For BaCl2 (fluorite), we vary the pressure until the density matches 4.28 g/cm³ to within 0.02 g/cm³, calculated with LDA in ABINIT. Runs can be carried out only at 0, 2, 4 and 6 GPa, with no intermediate settings.

A first calculation at 0 GPa returns 3.80 g/cm³. 4 GPa is chosen next because the value is too low and pressure raises the density. This run gives 4.14 g/cm³. Drawing a straight line through the last two results points to about 5.6 GPa. The run at 6 GPa, closest to this, gives 4.28 g/cm³. The result is close enough to the target of 4.28 g/cm³, so no further runs are needed.